### Matching a target defect formation energy within a set of oxygen interstitials in crystals that contain selenium

The task is to pick, from 9 oxygen interstitials in crystals that contain selenium, a crystal whose defect formation energy is -1.71 eV, within 0.05 eV. The defect formation energy is computed with MACE-MPA-0+D3(BJ) in MACE, one candidate after another.

The table below lists the maximum shift of a host atom of each candidate, as known from earlier calculations.

```json
[
  {"candidate": "BaSe", "crystal structure": "rock salt", "defect": "O interstitial, cell of 33 atoms", "max. shift of a host atom (Å)": 0.4},
  {"candidate": "Cd5SeS4", "crystal structure": "R3m", "defect": "O interstitial, cell of 31 atoms", "max. shift of a host atom (Å)": 0.9},
  {"candidate": "Bi2SeO5", "crystal structure": "Aem2", "defect": "O interstitial, cell of 33 atoms", "max. shift of a host atom (Å)": 0.5},
  {"candidate": "ZrSe2", "crystal structure": "CdI2 type", "defect": "O interstitial, cell of 28 atoms", "max. shift of a host atom (Å)": 0.9},
  {"candidate": "HfSe2", "crystal structure": "CdI2 type", "defect": "O interstitial, cell of 28 atoms", "max. shift of a host atom (Å)": 1.0},
  {"candidate": "TiSnSeS3", "crystal structure": "P3m1", "defect": "O interstitial, cell of 25 atoms", "max. shift of a host atom (Å)": 0.8},
  {"candidate": "ZrSnSeS3", "crystal structure": "P3m1", "defect": "O interstitial, cell of 25 atoms", "max. shift of a host atom (Å)": 2.1},
  {"candidate": "SnSeS", "crystal structure": "P3m1", "defect": "O interstitial, cell of 25 atoms", "max. shift of a host atom (Å)": 0.6},
  {"candidate": "Bi2Sb2Te3Se3", "crystal structure": "R3m", "defect": "O interstitial, cell of 31 atoms", "max. shift of a host atom (Å)": 0.5}
]
```

Earlier results show that, for oxygen interstitials in crystals that contain selenium, those with a larger maximum shift of a host atom mostly have a lower defect formation energy. The choice of candidates follows this.

The first candidate is the O interstitial in Cd5SeS4, with a defect formation energy of -0.26 eV. Since the result is too high, I moved to a crystal with a larger maximum shift of a host atom, namely the O interstitial in ZrSnSeS3 (2.1 Å), which gives -2.27 eV. That falls short, so the next candidate is the O interstitial in HfSe2, with a smaller maximum shift of a host atom of 1.0 Å. Its result is -1.73 eV. That does it: the O interstitial in HfSe2 gives -1.73 eV, close enough to -1.71 eV. The search took three runs.